Among 10 crystals that contain oxygen, we look for an effective electron mass of 0.7 mₑ, within 0.1 mₑ. The effective electron mass of each candidate is calculated in turn, with r2SCAN+D4 in VASP. Earlier calculations provide the band gap for all candidates, listed here.

| candidate | band gap (eV) |
|---|---|
| Ba3MgO4 (Pm-3m) | 1.093 |
| BiBrO (P4/nmm) | 2.562 |
| BaLiLaTeO6 (F-43m) | 4.037 |
| LiBiO2 (P4mm) | 1.825 |
| Ag3PO3 (R3c) | 1.386 |
| Ag6AsPO6 (R3) | 1.706 |
| H4C4NO (C2/c) | 2.649 |
| MgZn3O4 (Pmc2_1) | 1.792 |
| K3NaTe2O6 (P-3) | 3.933 |
| SiO2 (P3_221) | 6.657 |

Among crystals that contain oxygen, a larger band gap has mostly gone with a larger effective electron mass in earlier results. This tells us where to look first. We start with LiBiO2. Its effective electron mass is 0.9 mₑ. To bring the result down, we pick a crystal with a smaller band gap, namely Ag3PO3 at 1.386 eV. The calculation gives 0.5 mₑ. The linear estimate gives a band gap of about 1.605 eV. The nearest candidate left is Ag6AsPO6, whose band gap is 1.706 eV, and its result is 0.8 mₑ. This result agrees with 0.7 mₑ within the tolerance, and the search ends with this crystal after three runs.